Question: at which share of Sc replaced by Al does the formation energy of Sc5InN6 (C2/m) reach −1.1217 eV/atom, within 0.0100 eV/atom? Calculations with PBEsol in VASP answer it. Only the following settings are available: 0, 40, 60, 80 and 100 %.

The search begins at 60 %, with a result of −1.1492 eV/atom. This is too low. One run does not show the direction. A second run at 100 % gives −1.0180 eV/atom. The target falls between the runs at 60 % and 100 %. Next: 80 %, with −1.1222 eV/atom. The tolerance is met. The search stops here.